With AM05 in SIESTA, the elastic constant C11 of 10 crystals of two elements is calculated in turn to find one within 20 GPa of 283 GPa. Known values of formation energy from earlier calculations:

```
candidate           formation energy (eV/atom)
HfAu (CsCl type)                        -0.442
HfN (rock salt)                         -2.056
AlNi (R-3m)                             -0.415
NaAg (CsCl type)                         0.142
HfO2 (P4_2/nmc)                         -3.564
NaPb3 (Cu3Au type)                      -0.127
YBi (rock salt)                         -0.948
ZrN (rock salt)                         -2.086
SnTe (rock salt)                        -0.296
NbP (I4_1md)                            -1.112
```

For crystals of two elements, earlier results link a higher formation energy to lower values of elastic constant C11 in most cases, which guides the choice of candidate.

For YBi, the first candidate, the elastic constant C11 is 150 GPa. That is too low, so a crystal with a lower formation energy comes next: HfN, with -2.056 eV/atom. It gives 629 GPa. Linear estimate from the last two results: a formation energy of about -1.256 eV/atom. Next is NbP, nearest at -1.112 eV/atom, giving 350 GPa. After three runs, the search ends without a match. The formation energy sought lies between -1.112 eV/atom and -0.948 eV/atom, and none of the remaining candidates has a value there. The nearest was NbP's, at 350 GPa.